Crystals of two elements screened for a target transverse speed of sound

Target: transverse speed of sound of 0.8 km/s, within 0.2 km/s, among 11 crystals of two elements. Method PET-OMat-S, program UPET, one candidate per run. Known mean atomic masses of the candidates:

```
candidate  structure  mean atomic mass (u)
TlCl       rock salt                 119.9
CaLi2       P6_3/mmc                  18.0
IrPb       NiAs type                 199.7
MgO        rock salt                  20.2
CoCu3           Pmm2                  62.4
Co7Ir           Fmmm                  75.6
ScBi       rock salt                 127.0
NiAu7          Fm-3m                 179.7
Si9Ge            R3m                  32.5
TiGa12          Im-3                  68.0
SiC            P-6m2                  20.0
```

Previous results show that, for crystals of two elements, the mean atomic masses and transverse speeds of sound mostly move in opposite directions: a higher mean atomic mass goes with a lower transverse speed of sound. The choice was made accordingly.

1. CoCu3 is calculated first: 2.5 km/s.
2. Since the result is too high, TlCl follows, its mean atomic mass being higher at 119.9 u. It gives 1.1 km/s.
3. From a straight line through the latest two points, a mean atomic mass of about 132.2 u is expected. ScBi (127.0 u) is calculated next: 1.8 km/s.
4. Departure from the rule of thumb at ScBi: the result moved away from the target. More than the mean atomic mass is involved. The search is continued. To bring the value down, NiAu7 is calculated (mean atomic mass 179.7 u, higher): 0.9 km/s.

This matches the target within the tolerance, and the search ends with this crystal.